12 crystals that contain scandium. Looking for a band gap of 2.11 eV (within 0.10 eV). One calculation per candidate, PBEsol in VASP.

Known from earlier runs: the mean nearest-neighbour distance of each candidate. See the table.

```json
[
  {"candidate": "Sc2GaN3 (Cm)", "mean nearest-neighbour distance (Å)": 2.020},
  {"candidate": "ScFe2BiO6 (P4/mmm)", "mean nearest-neighbour distance (Å)": 2.016},
  {"candidate": "ScP (zinc blende)", "mean nearest-neighbour distance (Å)": 2.543},
  {"candidate": "Sc2InN3 (Cmcm)", "mean nearest-neighbour distance (Å)": 2.134},
  {"candidate": "ScNbPb2O6 (Fm-3m)", "mean nearest-neighbour distance (Å)": 2.164},
  {"candidate": "ScAs (rock salt)", "mean nearest-neighbour distance (Å)": 2.708},
  {"candidate": "ScHF2 (P4/mmm)", "mean nearest-neighbour distance (Å)": 1.975},
  {"candidate": "ScAl2InAs4 (P4/mmm)", "mean nearest-neighbour distance (Å)": 2.696},
  {"candidate": "ScZrInC (P-6m2)", "mean nearest-neighbour distance (Å)": 2.497},
  {"candidate": "ScTi6Mo (P-6m2)", "mean nearest-neighbour distance (Å)": 2.847},
  {"candidate": "ScGa2BN4 (P3m1)", "mean nearest-neighbour distance (Å)": 1.815},
  {"candidate": "Sc3Al3GaBN8 (Pm)", "mean nearest-neighbour distance (Å)": 1.845}
]
```

For crystals that contain scandium, a larger mean nearest-neighbour distance mostly goes with a smaller band gap. That is from earlier results. We use it to pick the next candidate.

Run 1 is ScAl2InAs4. Its band gap comes out at 0.00 eV. Under target, so smaller mean nearest-neighbour distance next. Candidate ScFe2BiO6, mean nearest-neighbour distance 2.016 Å. Result: 0.00 eV. Too low a result points to a smaller mean nearest-neighbour distance, and ScGa2BN4, at 1.815 Å, is calculated next, yielding 2.10 eV. That matches the target of 2.11 eV. This is the crystal we looked for.